Search among point defects in crystals that contain gallium for a given maximum gap near the Fermi level

Of 9 point defects in crystals that contain gallium, one is sought whose maximum gap near the Fermi level comes to 1.05 eV, within 0.05 eV. Each candidate is calculated in turn with PBE+D3(BJ) in CP2K.

The change in volume per atom of each candidate is known from earlier calculations and is listed below.

```
candidate   crystal structure                      defect  change in volume (%)
GaIn2AsP2                P3m1  Zn-doped, cell of 24 atoms                  −0.4
GaIn3AsP3                Pmm2                    8.33% Cd                  −0.3
Al2GaSb2As               P3m1  Te-doped, cell of 24 atoms                   1.0
AlGaInSb3                Imm2                    6.67% Ge                  −1.6
GaAlAs2                 P-4m2  In-doped, cell of 32 atoms                   1.4
GaInTeSe                  R3m                    11.1% Si                  −0.5
Al3GaIn2N6               P31m  Si-doped, cell of 36 atoms                   0.2
MgGa4CdO8               F-43m                      25% Sn                   7.9
K3GaO3                   C2/m  Ba-doped, cell of 28 atoms                   3.6
```

Among point defects in crystals that contain gallium, a larger change in volume per atom has mostly gone with a larger maximum gap near the Fermi level in earlier results, and the search uses this as a guide.

The first candidate is Te-doped Al2GaSb2As, with a maximum gap near the Fermi level of 0.26 eV. This is too low, so the next candidate has a larger change in volume per atom: Ba-doped K3GaO3, at 3.6 %. It gives 2.46 eV. A straight line through the last two results puts the target at a change in volume per atom of about 1.9 %. Of the crystals left, In-doped GaAlAs2 comes nearest (1.4 %) and gives 0.99 eV. The search ends without a match. From the results so far and the rule that guided the search, the wanted crystal should have a change in volume per atom between 1.4 % and 3.6 %, yet no untried candidate falls in that range. The closest result was 0.99 eV, for In-doped GaAlAs2.